# Matching a required shear modulus among crystals of space group I-4m2

One at a time, candidates from 8 crystals of space group I-4m2 are calculated with SevenNet-l3i5+D3(BJ) in SevenNet until one shows a shear modulus of 84.4 GPa, within 0.6 GPa.

Earlier calculations give the formation energy of each candidate, as listed below.

| candidate | formation energy (eV/atom) |
|---|---|
| Sc2AsPO8 | -2.628 |
| Zn5TeSe2S2 | -0.678 |
| ZrHfGe2O8 | -2.611 |
| Ti2SiGeO8 | -2.542 |
| LuNbSi2O8 | -2.959 |
| NbInGe2O8 | -1.855 |
| NbInSiGeO8 | -2.143 |
| Zr2SiGeO8 | -2.854 |

For crystals of space group I-4m2, previous results indicate that the shear modulus is mostly lower where the formation energy is higher. The search uses this to select candidates.

First, Sc2AsPO8 is calculated. Its shear modulus comes out as 72.8 GPa. This is too low, so a crystal with a lower formation energy comes next: LuNbSi2O8, with a formation energy of -2.959 eV/atom. It gives 92.4 GPa. A linear estimate from the last two results places the target near a formation energy of -2.824 eV/atom. The closest remaining candidate is Zr2SiGeO8, at -2.854 eV/atom, which yields 84.5 GPa. It is thus the crystal that was looked for.